For Al3AsPN (P3m1), we look for the strain along [0001] under uniaxial stress at which the uniaxial stress equals −0.977 GPa within a tolerance of 0.200 GPa. The answer is found by running vdW-DF-cx calculations in SIESTA 5.4.2 at several settings. The settings available for runs are -1.5, -0.75, +0.75 and +1.5 %, and each run uses exactly one of them.

The first run, at −1.5 %, gives −2.455 GPa. The value so far was too low, and since more stretching needs more tensile stress, the search moved to +0.75 %, which gave 1.145 GPa.

From a straight line through the previous two points, the target should lie at about −0.58 %. The run at −0.75 %, the closest setting available, returns −1.062 GPa. The result falls within the tolerance around the target −0.977 GPa, which ended the search after three runs.